**Maximum zone-centre phonon frequency without LO shift across crystals of three elements: looking for a match**

Goal: among 10 crystals of three elements, one with a maximum zone-centre phonon frequency without LO shift of 300 cm⁻¹, within 20 cm⁻¹. I run PET-MAD-S 1.6 in UPET on the candidates one after the other. Candidates with their mean atomic mass, known in advance:

```
candidate,mean atomic mass (u)
ZnPb3S4 (R-3m),102
In2TeS2 (I4/mmm),84
VSiGe (I4mm),51
HgPbS2 (R-3m),118
Pb2SeS (P2/m),131
TiWO5 (Pm),45
Hg2AsCl (R3m),128
Ta3NbC4 (Pmmm),85
BePbAs2 (R3m),92
W4MoN5 (P-6m2),90
```

Previous results for crystals of three elements link a higher mean atomic mass with a lower maximum zone-centre phonon frequency without LO shift in most cases, and I choose the next candidate with that in mind.

I started with Ta3NbC4 and got 609 cm⁻¹.

Too high. I moved to Hg2AsCl, whose mean atomic mass is higher (128 u), and got 198 cm⁻¹.

The last two results point, along a straight line, to a mean atomic mass near 117 u. I ran HgPbS2, whose mean atomic mass is 118 u, and got 238 cm⁻¹.

The linear estimate from the last two results is a mean atomic mass of about 102 u. The closest remaining candidate is ZnPb3S4, at 102 u, which gives 264 cm⁻¹.

Too low. I moved to BePbAs2, whose mean atomic mass is lower (92 u), and got 425 cm⁻¹.

I am closing this search without a match. Going by the results so far and the rule I used to pick candidates, the crystal I want should have a mean atomic mass between 92 u and 102 u, but none of the untried candidates falls in that range. The closest I got, after five runs, was 264 cm⁻¹, for ZnPb3S4.